Which of the crystals that contain niobium has the formation energy we need

Among 15 crystals that contain niobium, the aim was to find one whose formation energy is −0.9078 eV/atom, give or take 0.1000 eV/atom. Each candidate was calculated in turn with PBE, using ABINIT.

We already have the mean atomic mass for all of them, as listed here.

```
candidate         structure  mean atomic mass (u)
Nb2PC                  P3m1                  57.2
LiNb2HO6                 R3                  29.0
LiNbO3                 C2/c                  29.6
TaNbCu2O6                R3                  49.7
NbAlRu2              P4/mmm                  80.5
NbW                I4_1/amd                 138.4
NbSiC2               P6_3mc                  36.3
NbP                 WC type                  61.9
Hf5NbC6                C2/m                  88.1
NbInPb2O6              Amm2                  71.8
Nb2BAs             P6_3/mmc                  67.9
MgNbO3     cubic perovskite                  33.0
NbW5                   Cmmm                 168.7
Ta2NbN3               P-62m                  82.8
LuNbSi2O8             I-4m2                  37.7
```

Among crystals that contain niobium, a higher mean atomic mass usually goes with a higher formation energy, at least in earlier results. That steered which candidates I picked.

The search began with Ta2NbN3, giving −1.1905 eV/atom. The value falls short, which calls for a higher mean atomic mass. Hf5NbC6, with 88.1 u, gave −0.9527 eV/atom. This crystal fits the target, so no further candidates needed checking.